The aim is to find, among 13 crystals of three elements, a crystal whose elastic constant C13 is 111.0 GPa within 6.0 GPa. Each candidate is calculated in turn with MACE-MPA-0 in MACE.

Earlier calculations provide the volume per atom for every candidate. The following table collects these values.

| candidate | volume per atom (Å³) |
|---|---|
| Al3CoCu3 (R3m) | 12.937 |
| Mo2Si3C5 (P3m1) | 11.423 |
| Tl3ICl2 (P-6m2) | 38.391 |
| GdYSi4 (I-4m2) | 19.126 |
| VWN2 (P-3m1) | 9.524 |
| Co2NiPd (R-3m) | 12.278 |
| Nb2WMo2 (I4/mmm) | 16.706 |
| CuPdIr4 (P4/mmm) | 16.913 |
| LuScO3 (R-3c) | 13.502 |
| MgSc2O4 (R3m) | 12.455 |
| Zr4HfN5 (I4/m) | 12.126 |
| Zr3Hf2C5 (R-3m) | 12.968 |
| K5Sr2Bi3 (I4/mmm) | 44.770 |

We rely on a trend found in earlier results for crystals of three elements. A larger volume per atom there mostly comes with a lower elastic constant C13. This trend informs which candidate to try. The first calculation, for GdYSi4, gives 74.0 GPa. Since the value is too low, MgSc2O4 is taken next for its smaller volume per atom of 12.455 Å³. The result is 76.4 GPa. The value lies below the target. The next choice is VWN2, with a smaller volume per atom of 9.524 Å³. It gives 232.3 GPa. The last two results, joined by a straight line, point to a volume per atom of about 11.805 Å³. Zr4HfN5 is nearest among those left (12.126 Å³) and gives 137.8 GPa. The value lies above the target. The next choice is Co2NiPd, with a larger volume per atom of 12.278 Å³. It gives 108.0 GPa. This crystal meets the target within the tolerance. The search is complete.